The target is a density of 3.951 g/cm³ for ZnS (zinc blende), within 0.006 g/cm³. The corresponding biaxial strain in the (111) plane is located by a sequence of PET-OMat-S calculations in UPET. Calculations can be carried out only at -1, -0.5, 0, +0.5 and +1 %.

The first run, at −0.5 %, gives 4.033 g/cm³. The current value is too high. It is known that stretching a crystal usually lowers its density. The search therefore moves to +0.5 %, which yields 3.977 g/cm³. Linear estimation from the last two results places the target near +0.96 %. The closest setting available is +1 %, where the value is 3.948 g/cm³. The target, 3.951 g/cm³, is thus reached within the tolerance after three runs.